I tried to identify which of 16 crystals of space group Cm that contain sulfur has a formation energy matching -1.34 eV/atom within 0.05 eV/atom. For this I ran vdW-DF-C09 calculations in SIESTA, one candidate at a time.

Before calculating anything, I listed the known mean atomic mass of every candidate.

```
candidate      mean atomic mass (u)
Mg2SeS                           40
Hg2SeS                          128
ZrHf2TeSeS4                      87
Zn2SeS                           60
Ti2FeSeS3                        47
YBi2SbS6                         82
Mg2Zn4Te3S3                      66
GaSb3Te2S4                       82
WMoTe2S2                        100
TiSn2TeSeS4                      69
Zr2TeSe2S                        83
GaSb3Te2Se2S2                    91
InSbTe2S                        105
Cd2SeS                           84
GaSb3Te2Se3S                     96
SbAsTe2S                         97
```

For crystals of space group Cm that contain sulfur, earlier results suggest that the formation energy is mostly higher when the mean atomic mass is higher. I used this rule to pick candidates.

For GaSb3Te2S4, the first candidate, I got a formation energy of -0.42 eV/atom. The value was too high. I therefore picked Mg2SeS, with a lower mean atomic mass of 40 u, and got -1.43 eV/atom. Using the last two results for a linear estimate, I expected the target at a mean atomic mass of about 44 u. Among the remaining crystals, Ti2FeSeS3 with 47 u was the nearest, and its result was -1.33 eV/atom. This crystal matches the target of -1.34 eV/atom within the tolerance, which ended my search.